HSE06+D3 calculations in VASP locate the pressure that gives HfS2 (CdI2 type) a minimum direct gap of 2.551 eV, within 0.030 eV. The available runs cover 0, 2, 4 and 8 GPa and no settings in between.

We start at 0 GPa and obtain 2.829 eV. The search opens at the extreme end of the range, and the result there is too high. That leaves settings on one side only. We run 2 GPa next and obtain 2.718 eV. From the last two runs, a linear estimate gives about 5.0 GPa. The closest setting is 4 GPa, and it gives 2.562 eV. That result meets the tolerance, and the search ends after three runs.